**Finding a target change in volume per atom among point defects in crystals that contain platinum**

Starting from 12 point defects in crystals that contain platinum, candidates were calculated one by one with r2SCAN+D3(BJ) in the unnamed code to find one with a change in volume per atom of 1.10 %, within 0.10 %.

Values of the distance to the site's neighbours were available from earlier calculations for all candidates. They are collected in the table below.

```
candidate   crystal structure                                                               defect  mean distance to neighbours (Å)
PtSnSeS3                 P3m1  I-doped, −0.8% biaxial strain in the (0001) plane, cell of 24 atoms                             3.01
Zr3PtTe4S4                 Pm                                           Br-doped, cell of 24 atoms                             2.99
Pt2Sn3S10                C2/m                                           As-doped, cell of 45 atoms                             2.65
PtTe2               CdI2 type                                           Bi-doped, cell of 27 atoms                             2.78
PtTeS                   P-3m1                                           Bi-doped, cell of 24 atoms                             2.76
TiPt2SnSe8               P3m1                                           Al-doped, cell of 48 atoms                             2.57
PtS2                CdI2 type                                                              16.7% V                             2.40
PdPt5Se12                C2/m                                           Br-doped, cell of 36 atoms                             2.71
PtSnSe2S2                Imm2                                                             6.25% Cl                             2.63
TaPt3Se4S4               P3m1                                           Br-doped, cell of 36 atoms                             2.84
Al4CuPt                  R-3m                                           Ge-doped, cell of 24 atoms                             2.51
HfPtTe2Se2               P3m1                                           Bi-doped, cell of 24 atoms                             2.72
```

In earlier results for point defects in crystals that contain platinum, those with a larger distance to the site's neighbours mostly also had a larger change in volume per atom, and this trend guided the search.

The first calculation, for PtSnSe2S2 with 6.25% Cl, gave a change in volume per atom of 0.09 %. Being too low, this pointed to a crystal with a larger distance to the site's neighbours. The choice was Bi-doped PtTeS, with 2.76 Å, and it gave 0.44 %. From the last two results, a straight line pointed to a distance to the site's neighbours of about 3.01 Å. The remaining crystal closest to this was I-doped PtSnSeS3, with 3.01 Å. Its result was 2.45 %. A linear estimate from the last two results placed the target near a distance to the site's neighbours of 2.84 Å. The closest remaining candidate was Br-doped TaPt3Se4S4, at 2.84 Å, which gave 0.91 %. The value fell short of the target, so the search moved to a larger distance to the site's neighbours, taking Br-doped Zr3PtTe4S4 (2.99 Å). It gave 1.47 %. No crystal was found. Over five runs, the computed values, together with the search rule, narrowed the expected distance to the site's neighbours to the range from 2.84 Å to 2.99 Å. No untried candidate lay in this range. The closest computed value was 0.91 %, for Br-doped TaPt3Se4S4.